This search looks for the strain along [010] under uniaxial stress at which the uniaxial stress of Ni7PtSi8 (Cm) comes to -0.775 GPa, within 0.200 GPa. Each run uses MACE-MPA-0 in MACE 0.3.16. Only the values -3, -1.5, +1.5 and +3 % can be sampled in the calculations.

We start at -3 %. The result is -1.851 GPa.

The value so far is too low. We know that more stretching needs more tensile stress. The next run therefore used -1.5 %. It gave -0.906 GPa. This result lies close enough to the target of -0.775 GPa. The search stops after two runs.